Finding a crystal with a chosen band gap among crystals that contain gallium

The task is to find, among 13 crystals that contain gallium, one with a band gap of 1.34 eV (within 0.10 eV). Candidates are calculated one by one using r2SCAN in VASP 6.6.1. Relaxation of the structures was done separately, with PBE.

Already known for all candidates is the mean atomic mass, listed below.

| candidate | mean atomic mass (u) |
|---|---|
| LaAlGaAu3 (P2/m) | 137.8 |
| Ga3BSb4N8 (Pm) | 51.2 |
| Ga3InSb3As (R3m) | 95.5 |
| Ga6AgPd (P4/mmm) | 79.1 |
| ScAlGa4N6 (P3m1) | 36.2 |
| Zn3GaInO6 (R3m) | 43.3 |
| Cs2GaTlCl3F3 (R3m) | 70.3 |
| Sc2GaN3 (Immm) | 33.6 |
| GaSb (I-4m2) | 95.7 |
| GaInN2 (R-3m) | 53.1 |
| Ga3AsN2 (P3m1) | 52.0 |
| Al2Ga2InAs5 (Cm) | 68.3 |
| Sc4Al2GaInO12 (R3) | 30.5 |

We can use a trend seen before in crystals that contain gallium: a higher mean atomic mass mostly comes with a smaller band gap. It points to the next candidate.

First up is Ga3AsN2, with a band gap of 0.00 eV.

The result is too low. We move to Sc4Al2GaInO12, whose mean atomic mass is lower at 30.5 u, and get 4.34 eV.

By a linear estimate, the target needs a mean atomic mass of about 45.4 u. Among the remaining crystals, Zn3GaInO6 is closest at 43.3 u. Its result is 1.39 eV.

That matches 1.34 eV within the tolerance, so this is our crystal.